The search covers 14 films with (100) faces, with the goal of an ionisation energy of 7.92 eV within 0.10 eV. One candidate at a time is calculated with LDA, run in GPAW.

The table below gives the band gap of each candidate, taken from earlier calculations.

| candidate | crystal structure | film | band gap (eV) |
|---|---|---|---|
| InHO2(100) | Pmn2_1 | 8.1 Å | 1.64 |
| ZnHg4Te5(100) | Imm2 | 9.0 Å | 0.79 |
| B3PN2(100) | Imm2 | 6.9 Å | 1.38 |
| MgZn2O3(100) | C2/m | 13.4 Å | 0.53 |
| NaAlSi(100) | P4/nmm | 4.1 Å | 0.32 |
| ZrO2(100) | Pca2_1 | 7.8 Å | 3.50 |
| CaMoS2Cl(100) | I-4m2 | 7.6 Å | 0.21 |
| MgGeN2(100) | Pna2_1 | 5.5 Å | 1.55 |
| Li2Bi2Se3S(100) | Imm2 | 11.2 Å | 0.69 |
| Si2GeC(100) | Pmn2_1 | 6.7 Å | 0.33 |
| Ag2HgSiTe4(100) | I-42m | 6.2 Å | 0.88 |
| MgZnF4(100) | Cmmm | 6.5 Å | 4.59 |
| ZnGeN2(100) | Pna2_1 | 10.8 Å | 1.11 |
| Zn3SeS2(100) | Imm2 | 5.7 Å | 2.03 |

Among films with (100) faces, a larger band gap has mostly gone together with a higher ionisation energy in earlier results, and the search uses this as a guide.

The first candidate is MgGeN2(100), and its ionisation energy comes out as 5.19 eV. As the result falls short of the target, we turn to a crystal with a larger band gap, namely ZrO2(100) (3.50 eV), which yields 7.66 eV. To raise the value toward the target, we move to a larger band gap with MgZnF4(100), whose band gap is 4.59 eV. Its result is 9.51 eV. The search for a crystal with a target of 7.92 eV stops here without a result. Judging from the computed values and the guiding rule, such a crystal would need a band gap between 3.50 eV and 4.59 eV, and no candidate left to try lies in that interval. The nearest value came from ZrO2(100), which reached 7.66 eV.